Solution: picking one of the crystals that contain fluorine with a set minimum direct gap

Using vdW-DF in SIESTA, candidates among 9 crystals that contain fluorine are calculated one by one until one has a minimum direct gap within 0.200 eV of 4.655 eV.

Earlier calculations give the following values of volume per atom for the candidates.

| candidate | structure | volume per atom (Å³) |
|---|---|---|
| CaF2 | fluorite | 14.32 |
| BaF2 | Pnma | 18.84 |
| RbKGeF6 | P3m1 | 16.30 |
| PbF2 | fluorite | 18.75 |
| CaF2 | P4/mmm | 14.37 |
| Cs2NiF6 | Fm-3m | 19.77 |
| Cs2PtF6 | Fm-3m | 20.51 |
| CaF2 | Pmc2_1 | 14.85 |
| CaF2 | Pnma | 13.24 |

For crystals that contain fluorine, earlier results suggest that a larger volume per atom mostly comes with a smaller minimum direct gap. The candidates are picked with this in mind. Starting with RbKGeF6, the result is 5.267 eV. Above the target: a larger volume per atom is needed, and PbF2, at 18.75 Å³, gives 4.602 eV. This is the crystal that was looked for, so the search ends here.